For CdTe (zinc blende), the biaxial strain in the (001) plane giving a density of 5.76 g/cm³, with a tolerance of 0.01 g/cm³, was searched for. The calculations were carried out at the PBEsol level using Quantum ESPRESSO 7.5. Calculations can be performed only at the following settings: -2, -1, 0, +1 and +2 %.

A first calculation was made at 0 %, yielding 5.83 g/cm³. So far the result is too high. It is known that stretching a crystal usually lowers its density. Accordingly, +1 % is chosen as the next setting, and 5.79 g/cm³ is obtained.

A linear estimate from the two most recent runs gives about +1.8 %. Since +2 % is the nearest available setting, it was used. The result was 5.76 g/cm³. The tolerance is met, and the search is concluded with three runs in total.